**Adjusting thickness of a film with (10-10) faces to reach a chosen electron affinity in KTlCl2 (P-3m1)**

The task was to determine at which thickness of a film with (10-10) faces KTlCl2 (P-3m1) has an electron affinity of 2.86 eV to within 0.01 eV. I answered it with LDA runs in CP2K. The geometries come from a prior relaxation with PBEsol. Calculations can be carried out at 3.7, 7.5, 11.2 and 15 Å and at no other setting.

The first run, at 15 Å, gave 2.89 eV.

Because the first result was too high at the extreme setting, only one side of the range is left to search. I took 11.2 Å next and obtained 2.86 eV.

The result lies within the tolerance of the target, so no further runs are needed.